This search looks for the share of Mn replaced by Ti that brings the mean nearest-neighbour distance of Ca2Mn3O8 (C2/m) to 1.932 Å, within 0.002 Å, using PBEsol in the unnamed code. Runs are possible only at 0, 33.3, 66.7 and 100 %.

At 33.3 % the result is 1.948 Å. Too high, with no direction known from one run. Second run at 100 %: 1.979 Å. The last change moved away from the target, so 0 %, on the other side, is next and gives 1.932 Å. This is within the tolerance, so the search ends.